## Search over pressure for a prescribed density of PbSe (rock salt)

The question addressed here is which pressure gives PbSe (rock salt) a density of 8.728 g/cm³, with a tolerance of 0.030 g/cm³. The answer is obtained from r2SCAN+rVV10 calculations in VASP. Runs can be carried out at 0, 1, 2 and 4 GPa only.

At 2 GPa, the starting point, the calculation returns 8.468 g/cm³.

The present value is too low. As pressure raises the density, the appropriate next setting is 4 GPa. The calculation at this setting gives 8.726 g/cm³.

This result is within the tolerance, and the search ends after two runs.